# Finding a crystal with a chosen shear modulus among crystals of two elements

Among 12 crystals of two elements, one with a shear modulus of 149 GPa, within 3 GPa, is to be found. Candidates are calculated one by one with PET-MAD-S 1.6 in UPET 0.3.1.

For each candidate, the volume per atom is available from earlier calculations, as listed here.

```
candidate   structure  volume per atom (Å³)
LuHg        CsCl type                  23.7
TiSi             Pnma                  14.8
Hf6C5            C2/m                  13.6
Ti4Al3         P6_3/m                  16.4
Li3Hg           Fm-3m                  17.1
ThSn3      Cu3Au type                  26.1
Nb3Mo4           C2/m                  16.7
Nb2Mo3         I4/mmm                  16.6
ZnPt           P4/mmm                  14.2
TaW3             Cmmm                  16.4
V2Al5          P4/mbm                  15.4
InAs             Immm                  23.0
```

Since earlier results for crystals of two elements show the shear modulus mostly falling as the volume per atom rises, we choose candidates with this in mind.

Our first choice is Nb2Mo3, which gives 65 GPa.

Since the value is too low, we look for a smaller volume per atom. Hf6C5, at 13.6 Å³, gives 148 GPa.

Since this crystal meets the target, the search is finished after two runs.